Question: at which biaxial strain in the (0001) plane does the mean nearest-neighbour distance of Ta2Nb3N5 (P-6m2) reach 2.222 Å, within 0.001 Å? Calculations with PBEsol in VASP 6.6.1 are used to find out. Runs can be done only at -0.8, 0, +0.8 and +1.6 %.

Run 1, at 0 %, yields 2.214 Å. So far the value is too low. Known from physics: stretching a crystal usually moves its atoms apart. Next run uses +1.6 % and gives 2.229 Å. A straight line through the last two runs reaches the target at about +0.85 %. The nearest available setting is +0.8 %, which gives 2.222 Å. Target reached, and the search ends after three runs.